**Search over biaxial strain in the (0001) plane for a target minimum direct gap of LaAl2BiO6 (R32)**

Runs with PBE in CP2K 2026.2 were carried out on LaAl2BiO6 (R32) to find the biaxial strain in the (0001) plane that gives a minimum direct gap of 2.48 eV, within 0.01 eV. Runs are possible at -4.5, -3, -1.5 and 0 % and at no other settings.

A first run was made at -4.5 %, giving 2.78 eV.

Since the first run, at an extreme setting, gave a value that was too high, the settings on one side only are left. The next run is made with -1.5 %, giving 2.60 eV.

A straight line through the last two runs reaches the target at about +0.5 %. The nearest available setting, 0 %, was run next and gave 2.49 eV.

This agrees with the target of 2.48 eV within the tolerance. The search is therefore completed, after three runs.